The question addressed here is the strain along [001] under uniaxial stress needed for the density of NbVO5 (Cc) to reach 4.552 g/cm³ within 0.006 g/cm³. It is answered by PBE calculations run in VASP. Calculations are available only at 0, +1.5, +3 and +4.5 %.

A first calculation at +1.5 % yields 4.515 g/cm³. So far the value is too low. It is known that stretching a crystal usually lowers its density. The next run accordingly used 0 % and obtained 4.553 g/cm³.

The result is close enough to 4.552 g/cm³ to lie within the tolerance, so the search stops here. An interpolation between the calculated points puts exactly 4.552 g/cm³ at about +0.04 %.